To establish the strain along [010] under uniaxial stress that gives TaNbCN (Pmm2) a volume per atom of 11.430 Å³ (tolerance 0.010 Å³), a series of PET-OMat-S calculations was performed with UPET 0.3.1. Runs are available at -2, -1, 0, +1 and +2 % and at no other settings.

The first run was performed at 0 % and gave 11.325 Å³.

The next setting, +1 %, was selected on physical grounds: the value so far was too low, and stretching a crystal usually gives it more volume. This run gave 11.394 Å³.

The value moved towards the target without reaching it. A further calculation at +2 % returned 11.464 Å³.

No setting met the tolerance. The target of 11.430 Å³ lies between the results for +1 % and +2 %, which are neighbouring settings, but neither result is close enough. The nearer of the two is +2 %, with 11.464 Å³, and linear interpolation between them places the target at about +1.5 %.

The runs set out above are listed again below, in the order in which they were completed.

| strain (%) | volume per atom (Å³) |
|---|---|
| 0 | 11.325 |
| 1 | 11.394 |
| 2 | 11.464 |